I wanted the pressure at which Ti2Ta2NbC5 (R3m) has a density of 9.42 g/cm³, to within 0.01 g/cm³. To find it, I ran PET-OMat-S in UPET 0.3.1. The only settings available for runs are 0, 1.5, 3 and 4.5 GPa.

First run: 1.5 GPa, result 9.37 g/cm³. The result so far is too low. Since pressure raises the density, I moved to 4.5 GPa, which gives 9.46 g/cm³. By a straight line through the two latest results the target lies at about 3.2 GPa. At 3 GPa, the closest available, I get 9.42 g/cm³. That is close enough to 9.42 g/cm³, so I ended the search here.

Here are all the runs described above, in the order I made them.

```
pressure (GPa)  density (g/cm³)
1.5                        9.37
4.5                        9.46
3                          9.42
```